A series of MACE-MPA-0 calculations with MACE was used to identify the biaxial strain in the (001) plane at which the strain normal to the plane of Ni2Pt2SiGe3 (Pm) comes to 2.545 %, within 0.200 %. Calculations are available only at the following settings: -2, -1, +1 and +2 %.

The first setting, +1 %, gives a value of -1.165 %. Because a crystal that is stretched in a plane usually gets thinner across it, a value that is too low indicates on which side the target lies. The next run was therefore made at -2 % and yielded 2.615 %. This lies within the tolerance of the target value, and the search therefore stops here. Interpolation between the calculated points places the exact value of 2.545 % near -1.94 %.